For ZrTiH2 (Pm), we look for the biaxial strain in the (001) plane that gives a mean nearest-neighbour distance of 1.924 Å within 0.001 Å. Each run is a calculation with PBE in VASP 6.6.1. Runs are available at -1.5, -0.75, 0, +0.75 and +1.5 % and at no other settings.

We begin at +0.75 % and obtain 1.929 Å.

The value obtained so far is too high. Since stretching a crystal usually moves its atoms apart, the next run uses 0 %, which gives 1.924 Å.

This agrees with the target of 1.924 Å within the tolerance, which concludes the search after two runs.